## Searching crystals of space group P3m1 that contain selenium for a given band gap

Which of 9 crystals of space group P3m1 that contain selenium has a band gap of 0.5 eV, within 0.1 eV? The band gap is calculated with PBE in Quantum ESPRESSO, one candidate at a time.

Below is the volume per atom for each candidate, as found in earlier calculations.

```
candidate    volume per atom (Å³)
Cd5HgTe4Se2                  34.3
ZnCd2Se3                     27.7
Hg6TeSe4S                    31.1
Hg3Te2Se                     34.9
NaLiSe2                      22.9
RbNaNbSe2                    28.2
BeCdSeS                      21.4
MgPb2SeS2                    25.0
MgZn5Se3S3                   22.3
```

For crystals of space group P3m1 that contain selenium, earlier results link a larger volume per atom to a smaller band gap in most cases, which helps pick the next candidate.

The first candidate is Hg3Te2Se, with a band gap of 0.0 eV. The last result is too low. A smaller volume per atom points to Hg6TeSe4S (31.1 Å³), which gives 0.0 eV. That is too low, so the next candidate has a smaller volume per atom: MgPb2SeS2, at 25.0 Å³. It gives 0.6 eV. That matches 0.5 eV within the tolerance. The search stops after three runs.